We look for a crystal with an electron affinity of 3.56 eV, give or take 0.20 eV, among 13 films with (100) faces that contain oxygen. Each candidate is calculated in turn with PBE in SIESTA. We took the structures as relaxed with PBEsol and did not relax them again.

We start from results that are already available. Earlier calculations give the following values of band gap for the candidates.

```
candidate       crystal structure                   film  band gap (eV)
ZrHfO4(100)                  P2_1                 10.1 Å          3.385
ZrO2(100)                       –  8 Å, O at the surface          3.573
Zr3S2O4(100)                    –  8 Å, S at the surface          1.355
HfSnO4(100)                  Cmmm                 13.6 Å          1.470
SiGeO4(100)               P-42_1m                  6.5 Å          2.972
TiWO5(100)                 Pmn2_1                  5.7 Å          1.600
SrCaTi2O6(100)              I-42m                  5.4 Å          3.270
Ag2GeO3(100)                 Pmmn                  6.1 Å          0.215
Sr2ZrTiO6(100)               I4/m                  5.6 Å          3.617
MgZn4O5(100)                  I-4                 10.8 Å          1.247
LaClO(100)                 P4/nmm                  8.1 Å          4.350
SrLaGaO4(100)                I4mm                  3.8 Å          3.027
MgCuO2(100)                Pmn2_1                  6.6 Å          0.448
```

In films with (100) faces that contain oxygen, as earlier results show, the electron affinity mostly decreases as the band gap becomes larger. This served as our guide in the search.

The search begins with Zr3S2O4(100). Its electron affinity is 5.10 eV. Since the value is too high, the next choice is SiGeO4(100), with a larger band gap of 2.972 eV. Its result is 5.40 eV. Here the result for SiGeO4(100) went against the trend in band gap, moving away from the target. We take this into account and continue. To bring the value down, we take LaClO(100), which has a larger band gap (4.350 eV). This gives 1.21 eV. A straight-line estimate through the latest two results gives a band gap of about 3.577 eV. Of the candidates not yet calculated, ZrO2(100) lies nearest, at 3.573 eV, and yields 3.57 eV. This is within the tolerance of the target value, so this crystal is the one we wanted and no further candidates need to be checked.